The aim was to find, among 9 single layers that contain bromine, a crystal whose electron affinity equals 5.22 eV to within 0.05 eV. Each candidate was calculated in turn using PBE in GPAW 26.7.0.

The mean nearest-neighbour distance of each candidate, as obtained in earlier calculations, appears in the table below.

\begin{tabular}{lr}
\hline
candidate & mean nearest-neighbour distance (Å) \\
\hline
Pb3BrCl5 & 2.951 \\
ZnSiBr6 & 2.463 \\
MgSnBr6 & 2.664 \\
CaCdBr4 & 2.845 \\
Zn2SnBr6 & 2.672 \\
MgHgBr4 & 2.744 \\
CoNiBr4 & 2.563 \\
GeBrN & 2.186 \\
CdHgBr4 & 2.829 \\
\hline
\end{tabular}

For single layers that contain bromine, previous calculations indicate that those with a larger mean nearest-neighbour distance mostly have a smaller electron affinity, and the next candidate was chosen on this basis.

For the first candidate, CoNiBr4, the calculation gave 5.59 eV.

Since the value was too high, Zn2SnBr6 was calculated next, its mean nearest-neighbour distance of 2.672 Å being larger. The result was 3.58 eV.

A straight line through the last two results places the target at a mean nearest-neighbour distance of about 2.583 Å. Of the remaining candidates, MgSnBr6 (2.664 Å) comes closest, and it gave 5.24 eV.

This crystal thus satisfies the target of 5.22 eV and concludes the search.